## Biaxial strain in the (001) plane as a means of setting the density of SiGe (Pm)

This entry records the search for the biaxial strain in the (001) plane at which the density of SiGe (Pm) reaches 3.97 g/cm³, within 0.01 g/cm³. Each run is a Tersoff calculation performed in LAMMPS. Calculations are available only at the following settings: -1, 0, +1 and +2 %.

The search begins at 0 %, where the result is 3.93 g/cm³. So far the result is too low. It is known that stretching a crystal usually lowers its density. The search therefore moves to -1 %, which yields 3.99 g/cm³. The search ends without a setting that satisfies the tolerance. The results for -1 % and 0 %, which are adjacent among the available settings, bracket the target of 3.97 g/cm³, yet both fall outside the tolerance. The nearest result is 3.99 g/cm³, at -1 %. A straight line between the two points meets the target at approximately -0.7 %.